# ZnO (wurtzite): lattice parameter a controlled by pressure

To locate the pressure that brings the lattice parameter a of ZnO (wurtzite) to 3.16 Å (tolerance 0.01 Å), we carried out a series of PBE calculations with VASP 6.6.1. Calculations are available only at the following settings: 0, 5, 10 and 20 GPa.

At 0 GPa, the calculation gives 3.29 Å. Because pressure usually shortens the lattice parameters, a value that is too high indicates on which side the target lies. The next run was therefore made at 5 GPa and yielded 3.25 Å.

A linear estimate from the last two results places the target near 16.2 GPa. At the closest available setting, 20 GPa, we obtain 3.16 Å. The result is within the tolerance, so no further runs were required.